### Finding the share of P replaced by As that gives GaInP2 (P-4m2) its wanted mean nearest-neighbour distance

The aim is to find the share of P replaced by As at which GaInP2 (P-4m2) attains a mean nearest-neighbour distance of 2.4442 Å, to within 0.0050 Å. Calculations with PET-OMAD-S in UPET 0.3.1 provide the answer. Runs are available at 0, 25, 50, 75 and 100 % and at no other settings.

The search starts at 75 %, where the result is 2.4598 Å.
This is too high, and a single run does not show which way to go, so a second run follows at 25 %. It gives 2.4281 Å.
A straight line through the last two runs reaches the target at about 50 %. The nearest available setting is 50 %, and it gives 2.4436 Å.
The value now falls within the tolerance, which ends the search after three runs.

All of these runs appear in the following table, in the order in which they were carried out.

```
share replaced (%),mean nearest-neighbour distance (Å)
75,2.4598
25,2.4281
50,2.4436
```